We now ask which of 11 crystals that contain nickel has a mean nearest-neighbour distance of 2.486 Å, within 0.010 Å, calculating the mean nearest-neighbour distance for one candidate at a time with PBE in CP2K 2026.2. The table below lists the mean atomic mass of every candidate, which is known in advance.

```
candidate	structure	mean atomic mass (u)
NiH4BrClO2	Cm	23.34
Ni2PdSi4Ge	Pm	51.10
CoNi2RuSi8	Cmmm	41.84
SrZrNi4Si4	P4mm	52.60
Ni3Pd2PtSiGe2	Pm	84.15
Ni4PtSi5	P4/mmm	57.03
CoNiSi	Pnma	48.57
Ni2Mo	Immm	71.11
YNi2Rh3	Cmmm	85.84
NiPdP	P-62m	65.36
Co3NiSi8	Pmmm	38.35
```

Our choice is guided by earlier results for crystals that contain nickel, in which a higher mean atomic mass mostly went along with a larger mean nearest-neighbour distance. For the first candidate, Co3NiSi8, the mean nearest-neighbour distance comes to 2.313 Å. Since the value is too low, the search turns to a higher mean atomic mass, choosing CoNiSi (48.57 u). It gives 2.309 Å. The rule of thumb fails for CoNiSi, whose result lies further from the target, and this reminds us that the mean atomic mass is not the only influence. We carry on with the search. As the last result is too low, we pick Ni4PtSi5, whose mean atomic mass of 57.03 u is higher, and find 2.482 Å. This crystal thus meets the target of 2.486 Å within the tolerance, and the search is complete after three runs.